One by one, 10 crystals that contain aluminium can be calculated with PBEsol in the unnamed code. The question is which of them has a basal-plane phonon-limited resistivity at 300 K of 9.5 μΩ cm, within 0.6 μΩ cm.

The following table lists the Drude plasma energy of the candidates, known from earlier calculations.

| candidate | structure | Drude plasma energy (eV) |
|---|---|---|
| Al2PtRu | P4/mmm | 4.84 |
| AlCuAu2 | I-4m2 | 6.49 |
| TiTaAlMo | P4mm | 3.15 |
| TaAlCoPt | P4mm | 4.50 |
| HfAlCoRh | P4mm | 3.86 |
| Al3NiCu2 | P-3m1 | 6.58 |
| Al3CoCu | P3m1 | 4.72 |
| Al3CoNiRu | P4mm | 4.06 |
| AlCuAg | P3m1 | 7.63 |
| SrMg2AlIn | I4mm | 4.80 |

A pattern from earlier results for crystals that contain aluminium helps here: those whose Drude plasma energy is higher mostly have a basal-plane phonon-limited resistivity at 300 K that is lower.

The search starts with AlCuAg, whose basal-plane phonon-limited resistivity at 300 K turns out to be 7.1 μΩ cm. The value falls short, which calls for a lower Drude plasma energy. Next comes Al3NiCu2, with 6.58 eV, and it yields 6.9 μΩ cm. Here the rule of thumb fails: Al3NiCu2 takes the result away from the target. Clearly the Drude plasma energy is not the whole story, and the search goes on. Since the result is too low, the search turns to AlCuAu2, whose Drude plasma energy is lower at 6.49 eV. Its result is 9.6 μΩ cm. That is close enough to the target to end the search, after three runs, with this crystal.